The task was to find, by calculation with PBE in the unnamed code, the biaxial strain in the (001) plane at which Sr3Hf2O7 (I4/mmm) has an in-plane stress of -3.8 GPa within 0.5 GPa. I should say that runs are possible at -1.6, -0.8, +0.8 and +1.6 % and at nothing in between.

The first run, at -1.6 %, gave -5.2 GPa. The value so far is too low. Since more stretching needs more tensile stress, the next setting belongs on the side that corrects this, so I tried -0.8 %, which gives -2.5 GPa. The two neighbouring settings -1.6 % and -0.8 % give results on either side of -3.8 GPa, and neither is within the tolerance. The better of them is -0.8 %, with -2.5 GPa. A straight line between the two results meets the target at about -1.19 %, which falls between the available settings.